Using PBEsol in the unnamed plane-wave code, we look for a crystal with a minimum optical phonon frequency of 59 cm⁻¹, within 5 cm⁻¹, among 14 crystals of the NiAs type. The candidates are calculated one by one.

We start from the volume per atom of each candidate, which earlier calculations provide. The values are collected below.

```
candidate  volume per atom (Å³)
CaTe                     31.522
NiBi                     18.869
MgS                      17.485
RhSn                     18.756
NiS                      12.738
VSe                      16.633
CdS                      19.994
ZrS                      17.099
AuPb                     24.802
NbN                      10.437
PtPb                     21.909
AuSn                     22.554
ZnPt                     16.470
PtSb                     20.610
```

To choose the next candidate, we use a trend seen in earlier results for crystals of the NiAs type: those with a larger volume per atom mostly have a lower minimum optical phonon frequency.

1. For NiS, our first candidate, the calculation gives 94 cm⁻¹.
2. Too high. Next is ZnPt, whose volume per atom is larger, at 16.470 Å³. Its result is 99 cm⁻¹.
3. Unexpectedly, ZnPt lands further from the target than before. The volume per atom alone does not decide the result. We keep searching. Since we are above the target, we move to a larger volume per atom and try CdS, with a volume per atom of 19.994 Å³. This gives 59 cm⁻¹.

This lies within the tolerance of the target, so we have found our crystal.